For SiGe (zinc blende), the maximum zone-centre phonon frequency without LO shift should be 421.35 cm⁻¹, within 0.90 cm⁻¹. Which pressure gives this? LDA calculations in CP2K 2026.2 are used to find out. We can run the calculation at 0, 1, 2, 3 and 4 GPa only.

The calculation at 0 GPa comes first. It gives 416.30 cm⁻¹. The first run sat at an end of the range. Its value was too low. So only the settings on one side are left. We try 1 GPa next and get 420.92 cm⁻¹. This meets the target 421.35 cm⁻¹. No further runs are needed.